## How to tune the film height of PtPI (single layer) through the biaxial strain in its plane

Our goal is a film height of 2.949 Å for PtPI (single layer), within 0.009 Å, and the setting we can change is the biaxial strain in its plane. We find it by running PBEsol calculations in VASP 6.6.1. The settings available to us are limited to 0, +1, +2 and +4 %, so the search has to stay within these values.

The search starts at 0 %, where the result is 3.040 Å.

With +1 %, the next run gives 2.995 Å. We chose this setting because the first run, made at one end of the range, gave a value that was too high, which leaves only the settings on one side.

A linear estimate from the last two runs puts the target at about +2.0 %. The nearest setting we can use is +2 %, which gives 2.949 Å.

Because this is within the tolerance, the search is finished after three runs.

To keep track of the steps, all runs are collected here in the order they were carried out.

```
strain (%)  height (Å)
0                3.040
1                2.995
2                2.949
```